On the biaxial strain in the (0001) plane required for a given minimum direct gap of BaCaF4 (R-3m)

The aim is to find the biaxial strain in the (0001) plane at which the minimum direct gap of BaCaF4 (R-3m) equals 6.60 eV, within a tolerance of 0.01 eV. The calculations use PBE in Quantum ESPRESSO 7.5. The set of settings at which calculations were possible is limited to -1, 0, +1 and +2 %.

A first run is made at +1 %, giving 6.51 eV.

The value lies below the target. To establish the direction in which to proceed, a second run is made at -1 %, with the result 6.61 eV.

With this result inside the tolerance, the search is complete after two runs.